## Matching a desired minimum direct gap across crystals that contain scandium

Which of 11 crystals that contain scandium has a minimum direct gap of 3.551 eV, within 0.100 eV? The minimum direct gap is determined for one candidate at a time with SIESTA 5.4.2 using PBE. The table below lists the formation energy of each candidate, taken from earlier calculations.

```
candidate,formation energy (eV/atom)
LuScAlInO6 (R3),-2.83
Y2ScNbO7 (Cm),-3.35
Sc4AlN5 (R-3m),-1.97
Sc2O3 (P-3m1),-3.53
ScBiN2 (C2/m),-0.63
LaScTa2O8 (P2),-3.24
Sc4AlIn2N7 (R3m),-1.32
Sc4CdAs4S (R3m),-0.88
LiScF4 (R-3m),-3.75
Sc4N3F3 (C2),-2.63
YSc2InN4 (I-4m2),-1.47
```

For crystals that contain scandium, earlier results show that the formation energy and the minimum direct gap mostly move in opposite directions, with a higher formation energy usually coinciding with a smaller minimum direct gap, and the search made use of this.

The search starts with Sc4CdAs4S, for which the calculation gives 1.410 eV. Since the target is undershot, the next candidate is Sc4AlN5, whose formation energy is lower at -1.97 eV/atom, and it returns 1.320 eV. With Sc4AlN5 the search moves away from the target, which indicates that the formation energy alone does not decide the outcome. As the result falls short of the target, the search turns to a crystal with a lower formation energy, namely Sc2O3 (-3.53 eV/atom), and obtains 3.825 eV. A straight line through the last two points indicates a formation energy of about -3.36 eV/atom, and Y2ScNbO7, whose formation energy of -3.35 eV/atom is the nearest among the rest, returns 4.204 eV. Contrary to the guiding rule, the result for Y2ScNbO7 lies further from the target, so factors other than the formation energy also play a part. As the result exceeds the target, the search turns to a crystal with a higher formation energy, namely LuScAlInO6 (-2.83 eV/atom), and obtains 3.533 eV. This crystal is therefore the one that was sought, and the search ended there.